## Search for the shear strain between [1-100] and [11-20] that gives GaAgO2 (R-3m) a target band gap

The shear strain between [1-100] and [11-20] is to be found at which GaAgO2 (R-3m) has a band gap of 0.60 eV, within 0.01 eV. Calculations are done with PBEsol in Quantum ESPRESSO. Runs can be performed at the following settings only: 0, +2.25, +4.5 and +6.75 %.

The search begins at 0 %, which gives 0.65 eV. An extreme setting was used first and produced a result above the target. Only one side of the range is left to search. +4.5 % gave 0.59 eV. This is within the tolerance of the target, and the search ends.